A wanted Debye temperature and where to find it among crystals of space group P3m1

Among 13 crystals of space group P3m1, we look for one whose Debye temperature equals 456.3 K to within 10.0 K. The Debye temperature is calculated with PET-OMat-S in UPET, one candidate after another. The mean atomic mass of each candidate is known beforehand and is listed below.

| candidate | mean atomic mass (u) |
|---|---|
| Al6SbP5 | 36.54 |
| GeSn3C2 | 75.46 |
| MgZn2Cd3S6 | 57.05 |
| YGaN2 | 46.66 |
| AlIn2Sb2N | 85.69 |
| In3NiAg | 102.20 |
| In2Au2Bi | 166.51 |
| NbVC | 51.95 |
| Mg3HgSeS3 | 56.08 |
| MgCd3Te2Se2 | 96.83 |
| FeCuSbAs | 79.02 |
| Mg2Zn4Te3S3 | 65.76 |
| Li4Se3S | 37.09 |

Within crystals of space group P3m1, earlier results show that a lower Debye temperature is mostly found together with a higher mean atomic mass, and we let this guide the choice. Our first choice is In3NiAg, for which we obtain 215.8 K. Since the value is too low, the search turns to a lower mean atomic mass, choosing Al6SbP5 (36.54 u). It gives 451.4 K. Since this is within the tolerance of the target, this crystal is the one we were looking for.